Among 15 crystals of 5 elements, which has a band gap of 1.77 eV, within 0.10 eV? To find out, we calculated the band gap of one candidate at a time with r2SCAN in VASP. Earlier calculations give the formation energy of every candidate. These values are collected in the table below.

| candidate | structure | formation energy (eV/atom) |
|---|---|---|
| KZnCO3F | P-6m2 | −1.87 |
| Zn2Cd2Te2SeS | Pmm2 | −0.65 |
| Mg2Zn3CdTe2Se4 | Cm | −0.92 |
| Cd4Hg2Te4SeS | C2 | −0.46 |
| Al3In3Sb2AsP3 | Amm2 | −0.40 |
| AlGaIn4Sb2P4 | Cm | −0.35 |
| Zn3Cd6HgTe8Se2 | C2 | −0.55 |
| K4Na4ICl3O2 | Amm2 | −1.63 |
| Cs2SnPbBrCl5 | I4mm | −1.66 |
| Mg3Zn2HgSe2S4 | Cm | −1.12 |
| Cu2HgSiSe2S2 | Fmm2 | −0.42 |
| ScAl6Ga4InN12 | P1 | −1.20 |
| BaSrZrHfO6 | P4mm | −3.68 |
| Ga3In2SbAs3N3 | P31m | −0.05 |
| NaLaHfSnO6 | F-43m | −2.92 |

Among crystals of 5 elements, a higher formation energy mostly goes with a smaller band gap, according to earlier results. This guides which candidate to try next.

A first calculation for Ga3In2SbAs3N3 gives 0.00 eV. Too low a value calls for a lower formation energy. The next candidate is K4Na4ICl3O2, at −1.63 eV/atom, and it gives 1.73 eV. The calculation for K4Na4ICl3O2 gives 1.73 eV, which is close enough to 1.77 eV. This took two runs in all.